**Search among crystals of space group I4/mmm for a set Fermi velocity**

Which of 8 crystals of space group I4/mmm has a Fermi velocity of 4.09 ×10⁵ m/s, within 0.10 ×10⁵ m/s? We calculate the Fermi velocity one candidate at a time with SCAN+rVV10 in VASP. Earlier calculations already provide the volume per atom for every candidate, listed here.

| candidate | volume per atom (Å³) |
|---|---|
| Pt2Rh | 14.290 |
| AuPt2 | 15.439 |
| PdPt2 | 14.651 |
| Pt2Si | 14.886 |
| KN2 | 17.664 |
| KO2 | 15.806 |
| KC2 | 21.791 |
| AgPt2 | 15.354 |

Earlier results for crystals of space group I4/mmm show that those with a larger volume per atom mostly have a lower Fermi velocity. This guides the choice of candidates.

First, KC2: the result is 1.10 ×10⁵ m/s. Since the value is below the target, we turn to KO2, with a smaller volume per atom of 15.806 Å³. It returns 1.30 ×10⁵ m/s. The result falls short of the target. We move to a smaller volume per atom and take PdPt2 (14.651 Å³), which yields 3.70 ×10⁵ m/s. A straight line through the last two results puts the target at a volume per atom of about 14.463 Å³. Of the remaining candidates, Pt2Rh comes nearest (14.290 Å³), and it gives 4.08 ×10⁵ m/s. The result is close enough to 4.09 ×10⁵ m/s, and this crystal completes the search.